Which strain along [100] under uniaxial stress gives ThGeO4 (I4_1/amd) the band gap we want?

Using r2SCAN+rVV10 in the unnamed code, I look for the strain along [100] under uniaxial stress at which the band gap of ThGeO4 (I4_1/amd) equals 4.614 eV, within 0.009 eV. Runs are available at -3, -2, -1 and 0 % and at no other setting.

My first run, at 0 %, gives 4.666 eV. Because the first setting was already the last one available in its direction, a value that is too high leaves me with one side to search. I pick -1 % and obtain 4.610 eV. Close enough: the search finishes here, after two runs in total.